The aim is to find the share of Mg replaced by Zn at which MgO (rock salt) has a mean nearest-neighbour distance of 2.1626 Å, to within 0.0020 Å. Calculations were carried out with PBE in GPAW. The available settings are limited to 0, 25, 50, 75 and 100 %.

The search begins at 75 %, where the result is 2.1551 Å. The result lies too low, and one run alone does not indicate the direction of change. A second calculation at 25 % yields 2.1370 Å.

A straight line through the last two runs reaches the target at about 96 %. The nearest available setting, 100 %, gives 2.1630 Å. The tolerance is satisfied with this run, which concludes the search after three runs.